Calculations with LDA in GPAW are used to determine the strain along [1-100] under uniaxial stress at which the mean nearest-neighbour distance of BN (P6_3/mmc) equals 1.440 Å, within a tolerance of 0.001 Å. Calculations can be carried out only at the following settings: 0, +1.2, +2.4 and +3.6 %.

The run at +3.6 % serves as a starting point and gives 1.447 Å. Because the current value is too high and stretching a crystal usually moves its atoms apart, the setting is moved accordingly. The run at +2.4 % gives 1.444 Å.

A straight line through the last two runs reaches the target at about +0.8 %. The nearest available setting is +1.2 %, which gives 1.440 Å. This meets the target: at +1.2 %, the value is 1.440 Å.